**Screening crystals of two elements by band gap: a guide for beginners**

Our question is which of 8 crystals of two elements has a band gap of 7.729 eV, allowing a tolerance of 0.080 eV. We calculate the band gap with LDA in ABINIT, one candidate after another. The geometry of each crystal was taken from a previous relaxation, which used r2SCAN as its method.

For each candidate the mean atomic mass is known in advance, as the following table shows.

| candidate | structure | mean atomic mass (u) |
|---|---|---|
| ZrAl3 | I4/mmm | 43 |
| YSb | rock salt | 105 |
| WP | WC type | 107 |
| Si7Ge | P3m1 | 34 |
| GaN | P4_2/mnm | 42 |
| GeTe | rock salt | 100 |
| BeO | wurtzite | 13 |
| SiC | zinc blende | 20 |

Earlier results for crystals of two elements show that those with a higher mean atomic mass mostly have a smaller band gap, and we can use this to guide our choice.

To get started, we calculate SiC and obtain 1.327 eV. The result is too low. Following our rule, we turn to BeO, which has a lower mean atomic mass of 13 u, and obtain 7.694 eV. That is close enough to 7.729 eV, which makes this crystal the one we wanted. We needed two runs to find it.